The aim is to find the shear strain between [010] and [001] at which Ag3Sn (Pmmn) reaches a mean nearest-neighbour distance of 2.9287 Å, to within 0.0020 Å. We use r2SCAN+D3(BJ)-ATM calculations, run in the unnamed plane-wave code. The settings we can compute are limited to 0, +1.5, +3 and +4.5 %.

We start at 0 %, which gives 2.9392 Å. A first run at the outermost setting gave a value that was too high. The only way to go from there is toward the other end, so we tried +3 % next and got 2.9134 Å.

A linear estimate based on the last two runs gives about +1.2 %. The closest available choice is +1.5 %, which yields 2.9290 Å. That is inside the tolerance for a target of 2.9287 Å, so we stop after three runs.